At which pressure does the mean nearest-neighbour distance of CsNaS (P4/nmm) reach 3.006 Å, within 0.003 Å? Calculations with PBEsol in SIESTA 5.4.2 should answer this. The choice is limited to 0, 0.5, 1 and 1.5 GPa. Settings in between can't be run.

At 0 GPa, the result is 3.069 Å. So far the result is too high. We know that pressure usually brings the atoms closer together. That points to 0.5 GPa, which gives 3.045 Å. A straight line through the last two runs reaches the target at about 1.31 GPa. The nearest available setting is 1.5 GPa, which gives 3.006 Å. Close enough to the target of 3.006 Å. The search ends after three runs.